Which biaxial strain in its plane brings the band gap of MoS2 (single layer) to 1.478 eV? We accept results within 0.020 eV. Each run is done with CP2K 2026.2 at the rev-vdW-DF2 level. The list of possible settings is fixed: 0, +0.5, +1 and +1.5 %. Runs at other settings are not possible.

The first run, at 0 %, gives 1.714 eV.

The opening run used one end of the settings. Its value is above what we want. Only the settings on one side can help now. With +0.5 %, the result is 1.593 eV.

A linear estimate from the last two points puts the target near +0.98 %. We run +1 %, the closest setting. It gives 1.476 eV.

That is within the tolerance of the target. The search ends here.

The runs above are summed up in the next table. Rows follow the order of the runs.

| strain (%) | band gap (eV) |
|---|---|
| 0 | 1.714 |
| 0.5 | 1.593 |
| 1 | 1.476 |